### Search over biaxial strain in the (0001) plane for a chosen minimum direct gap of Cs2ZrI3Br3 (R3m)

Target: a minimum direct gap of 2.474 eV for Cs2ZrI3Br3 (R3m), within 0.006 eV. Setting varied: biaxial strain in the (0001) plane. Each run is calculated with r2SCAN in VASP. Only the settings 0, +1, +2 and +3 % are supported for runs.

The first run, at 0 %, gives 2.352 eV. With the first run at an end of the range and its value too low, only one direction is left to explore. The workflow continues with +1 %: 2.396 eV. The linear estimate from the last two runs is about +2.8 %. The run at +3 %, the closest available setting, gives 2.472 eV. With this result inside the tolerance, the workflow finishes after three runs.